Selecting a crystal from the crystals of space group R32 that contain oxygen by its static permittivity

Among 10 crystals of space group R32 that contain oxygen, we searched for one with a static permittivity of 53.01, within 2.00, calculating one candidate at a time with VASP 6.6.1 at the PBEsol level.

Table entries below give the band gap of each candidate as known from earlier calculations.

| candidate | band gap (eV) |
|---|---|
| SiO2 | 5.6 |
| YScO3 | 4.4 |
| MgHfO3 | 4.7 |
| CsBe2BO3F2 | 6.1 |
| KBe2BO3F2 | 6.2 |
| AlGaO3 | 4.0 |
| ZnSiO3 | 3.2 |
| RbBe2BO3F2 | 6.1 |
| CdTiO3 | 1.9 |
| MgTiO3 | 2.8 |

Earlier results for crystals of space group R32 that contain oxygen show that those with a larger band gap mostly have a lower static permittivity. This guides the choice among the candidates.

The first candidate is CsBe2BO3F2, with a calculated static permittivity of 5.25. The value lies below the target, and the next candidate, MgTiO3, has a smaller band gap of 2.8 eV. It yields 52.59. As this value agrees with 53.01 within the tolerance, this is the crystal sought, and the search ends here.